### Adjustment of biaxial strain in the (110) plane to obtain a given in-plane stress in SrF2 (fluorite)

For SrF2 (fluorite), the biaxial strain in the (110) plane is sought at which the in-plane stress equals 1.09 GPa, with a tolerance of 0.20 GPa. The values are obtained from calculations with vdW-DF-cx in SIESTA. The set of permitted settings comprises -1.5, -0.75, +0.75 and +1.5 % and nothing beyond these.

The first run, at -0.75 %, gives -0.97 GPa.

The result so far is too low. The relation that more stretching needs more tensile stress determines the side on which the search continues, and the calculation at +1.5 % yields 1.94 GPa.

According to a linear estimate from the last two runs, the target lies at about +0.84 %. The calculation is carried out at +0.75 %, the nearest available setting, and produces 0.99 GPa.

This value lies within the tolerance, and the search concludes.